# TiReSe2S2 (Pm): control of the mean nearest-neighbour distance by variation of the biaxial strain in the (001) plane

Runs at different values of the biaxial strain in the (001) plane were performed with PBE+D3(BJ) in GPAW in order to bring the mean nearest-neighbour distance of TiReSe2S2 (Pm) to 2.422 Å, within 0.001 Å. The settings accessible to the calculations are restricted to -2, -1, 0, +1 and +2 %.

The search is started at +1 %, which yields 2.438 Å.

Because stretching a crystal usually moves its atoms apart, and the current value is too high, the search was moved to −1 %. There, 2.427 Å was obtained.

Assuming a linear dependence between the last two points, the target would be reached at about −1.9 %. At −2 %, the nearest setting available, 2.422 Å is obtained.

This is within the tolerance of the target, 2.422 Å, and the search was ended after three runs.